I am looking for a crystal among 16 point defects in crystals that contain selenium whose maximum gap near the Fermi level is 0.626 eV, within 0.090 eV. Each candidate is calculated in turn with r2SCAN in VASP 6.6.1. The following table shows the change in volume per atom of the candidates, as obtained in earlier calculations.

| candidate | crystal structure | defect | change in volume (%) |
|---|---|---|---|
| Cd3Te2Se | I-4m2 | 20% Cl | 1.1 |
| ZrHf3Se8 | P-4m2 | 12.5% Cl | −2.7 |
| Bi2SeO2 | I4/mmm | Al-doped, cell of 25 atoms | −0.7 |
| ZnAlAsSe | R3m | Br-doped, cell of 28 atoms | 1.0 |
| GaCuSe2 | I-42d | V-doped, cell of 32 atoms | 0.1 |
| Pb4Se3S | P4/mmm | 6.25% Au | −1.0 |
| LaCuSeO | P4/nmm | 25% Sr | 3.0 |
| Cd4Te3Se | Amm2 | 6.25% Ga | −0.2 |
| Na4SeSO8 | F222 | Cl-doped, cell of 28 atoms | 7.8 |
| Cd2TeSe | R3m | Br-doped, cell of 28 atoms | 2.3 |
| CdSe | zinc blende | Hg-doped, cell of 32 atoms | 0.2 |
| LiGaSe2 | I-42d | Mg-doped, cell of 32 atoms | 2.2 |
| Pb5SeS4 | Immm | 12.5% P | −1.2 |
| Pb2SeS | P4/nmm | 25% P | −1.1 |
| Zn2SeS | P3m1 | Cd-doped, cell of 36 atoms | 1.4 |
| Cd6SeS5 | Cm | Te-doped, cell of 24 atoms | 2.8 |

Among point defects in crystals that contain selenium, the change in volume per atom and the maximum gap near the Fermi level have mostly risen together in earlier results: where the change in volume per atom is larger, the maximum gap near the Fermi level is usually larger. The search uses this as a guide.

First candidate: Mg-doped LiGaSe2, with a maximum gap near the Fermi level of 2.447 eV. Too high, so I pick ZrHf3Se8 with 12.5% Cl, whose change in volume per atom is smaller at −2.7 %. Its result is 0.251 eV. A straight line through the last two results puts the target at a change in volume per atom of about −1.9 %. Of those left, Pb5SeS4 with 12.5% P comes nearest (−1.2 %). It gives 0.510 eV. The last two results, on a straight line, call for a change in volume per atom near −0.5 %. Al-doped Bi2SeO2 comes closest with −0.7 % and gives 1.113 eV. Since the value is too high, a smaller change in volume per atom is needed. Pb2SeS with 25% P has −1.1 % and gives 0.304 eV. Too low, so I pick Pb4Se3S with 6.25% Au, whose change in volume per atom is larger at −1.0 %. Its result is 0.631 eV. With this, the crystal that meets the target of 0.626 eV is found, and the search ends.